### Screening crystals that contain calcium by extinction coefficient at 193 nm

Here the goal is an extinction coefficient at 193 nm of 1.729, to within 0.060, among 14 crystals that contain calcium. I did the calculations one by one with PBEsol in GPAW. Here is the band gap for each candidate, taken from earlier calculations:

```
candidate      structure  band gap (eV)
CaWSe4            I4_1/a            0.3
Ca2Cu2AsP          P-6m2            0.0
CaMg2BiN          P4/mmm            0.0
Ca6SiSnO2         P4/mmm            0.0
CaHF              P4/nmm            2.4
CaAg2S2            P-3m1            0.8
CaMg2PN           P4/mmm            0.3
CaH2            fluorite            0.0
CaAg2SiS4           I222            0.4
Ca4H3F5            P-43m            4.7
Ca3SiO             Pm-3m            0.0
CaHF        half-Heusler            4.5
CaAgAuSiS4            C2            0.5
CaMg2AsN          P4/mmm            0.0
```

For crystals that contain calcium, earlier results show that those with a larger band gap mostly have a lower extinction coefficient at 193 nm, so I used that to guide the choice.

The first candidate is CaHF (P4/nmm), and its extinction coefficient at 193 nm comes out as 0.791. The value is too low, so Ca2Cu2AsP is tried next for its smaller band gap of 0.0 eV. It gives 2.004. Linearly, the last two results point to a band gap of about 0.5 eV. The nearest remaining crystal is CaAgAuSiS4 with 0.5 eV. It comes out at 1.853. Fitting a straight line to the last two results, the target should be at a band gap of roughly 0.9 eV. The closest remaining candidate is CaAg2S2 (0.8 eV), which gives 1.756. This crystal is the one I was searching for.